### Screening films that contain vanadium for a target density of states near the Fermi level

We look among 14 films that contain vanadium for one with a density of states near the Fermi level of 0.988 states/eV per atom, within 0.040 states/eV per atom. The candidates are calculated one after the other with PBEsol, using VASP 6.6.1. The following table shows the mean nearest-neighbour distance of the candidates, as found in earlier calculations.

```
candidate       crystal structure                     film  mean nearest-neighbour distance (Å)
VMo3(010)                    Cmmm                    4.4 Å                                 2.52
VIr(110)                   P4/mmm                    9.6 Å                                 2.59
Ti3VSi2(100)                    –   10 Å, V at the surface                                 2.35
VS(001)                      Pnma                    5.7 Å                                 2.29
Hf2VRh(110)                P4/mmm                    6.8 Å                                 2.72
Ta2VN3(11-20)                   –    9 Å, V at the surface                                 2.10
VWSi4(010)                   Cmmm                    3.9 Å                                 2.47
ZrVC2(001)                      –   8 Å, Zr at the surface                                 2.05
Nb4V2C3(10-10)                  –    8 Å, V at the surface                                 2.10
V5Se2O8(100)                    –  11 Å, Se at the surface                                 1.92
VWCN(11-20)                   R3m                    4.5 Å                                 1.99
VO2(100)                   rutile                   11.3 Å                                 1.84
TiV2W(110)                Heusler                    8.7 Å                                 2.55
VN(11-20)                 WC type                    9.5 Å                                 1.99
```

The choice is guided by earlier results for films that contain vanadium, in which those with a larger mean nearest-neighbour distance mostly have a higher density of states near the Fermi level as well.

The first candidate is VWCN(11-20), whose density of states near the Fermi level comes out as 0.558 states/eV per atom.

That is too low, so the next candidate is a crystal with a larger mean nearest-neighbour distance: VS(001), whose mean nearest-neighbour distance is 2.29 Å. It gives 0.905 states/eV per atom.

The last two results, taken on a straight line, point to a mean nearest-neighbour distance of about 2.36 Å. We therefore take Ti3VSi2(100), whose mean nearest-neighbour distance of 2.35 Å is nearest, and obtain 1.013 states/eV per atom.

That matches the target, 0.988 states/eV per atom, and the search ends here.